Problem: at which share of Li replaced by K does the longitudinal speed of sound of LiBr (rock salt) reach 3.25 km/s, to within 0.04 km/s? We answer this with PBEsol calculations in Quantum ESPRESSO. Keep in mind that calculations are available only at 0, 25, 50, 75 and 100 %, so the answer has to be one of these settings.

At 100 %, the first calculation yields 3.09 km/s.

A value that is too low at an extreme setting leaves only one direction open. Accordingly, 75 % was examined next, and it gave 3.22 km/s. That is within the tolerance, which ends the search after two runs.